**Selecting among crystals with the half-Heusler structure by shear modulus**

To find a crystal among 15 crystals with the half-Heusler structure with a shear modulus of 49.93 GPa to within 2.00 GPa, sequential r2SCAN calculations were carried out in GPAW 26.7.0. Values of the mean nearest-neighbour distance from earlier calculations were available for all candidates and are given below.

<table>
<tr><th>candidate</th><th>mean nearest-neighbour distance (Å)</th></tr>
<tr><td>NbFeSb</td><td>2.57</td></tr>
<tr><td>LiGaGe</td><td>2.58</td></tr>
<tr><td>ScAuSn</td><td>2.80</td></tr>
<tr><td>TiRuTe</td><td>2.64</td></tr>
<tr><td>TiFeTe</td><td>2.53</td></tr>
<tr><td>HfPtSi</td><td>2.63</td></tr>
<tr><td>ScNiBi</td><td>2.69</td></tr>
<tr><td>ZrCoAs</td><td>2.51</td></tr>
<tr><td>LiMgSn</td><td>2.77</td></tr>
<tr><td>YPdBi</td><td>2.90</td></tr>
<tr><td>ScPdSb</td><td>2.75</td></tr>
<tr><td>YPtBi</td><td>2.90</td></tr>
<tr><td>TiOsTe</td><td>2.65</td></tr>
<tr><td>LiAlGe</td><td>2.59</td></tr>
<tr><td>NbFeP</td><td>2.40</td></tr>
</table>

The selection relied on a trend observed earlier for crystals with the half-Heusler structure: where the mean nearest-neighbour distance was larger, the shear modulus was mostly lower.

The calculation for TiRuTe, the first candidate, yielded 59.48 GPa. Since the value exceeded the target, the next candidate was chosen with a larger mean nearest-neighbour distance. The calculation for ScNiBi (2.69 Å) yielded 61.47 GPa. With ScNiBi, the result moved in the wrong direction, which indicated that the mean nearest-neighbour distance was not all that counted. Further candidates were calculated. Since the value exceeded the target, the next candidate was chosen with a larger mean nearest-neighbour distance. The calculation for ScPdSb (2.75 Å) yielded 50.36 GPa. The result met the target of 49.93 GPa within the tolerance, and this crystal was taken as the one sought.